Search over shear strain between [100] and [001] for a given mean nearest-neighbour distance of Ni4CuAgSn2 (P4/mmm)

At which shear strain between [100] and [001] does the mean nearest-neighbour distance of Ni4CuAgSn2 (P4/mmm) come to 2.5628 Å, within 0.0010 Å? Calculations with PET-OMAD-S in UPET 0.3.1 are used to answer this. The available settings are limited to 0, +0.75, +1.5 and +2.25 %.

The initial run is at 0 %. It gives 2.5708 Å. The first run used the setting at one end of the range. Its value was too high. Only settings on one side are left, so +0.75 % is next. It gives 2.5622 Å.

The value falls inside the tolerance, which ends the search. The exact target of 2.5628 Å lies at about +0.698 % when interpolated between the runs.